The biaxial strain in the (001) plane that gives Zr4Ti3N7 (C2/m) a chosen strain normal to the plane

At what biaxial strain in the (001) plane does Zr4Ti3N7 (C2/m) have a strain normal to the plane of −0.7 %, within 0.1 %? PBEsol runs in VASP are used to find out. The available settings are -2, -1, +1 and +2 %, and nothing in between can be run.

The first run, at −2 %, gives 1.5 %. Because a crystal that is stretched in a plane usually gets thinner across it, a value that is too high calls for a move toward +1 %. There the result is −0.7 %. Close enough to −0.7 %. The search stops after two runs.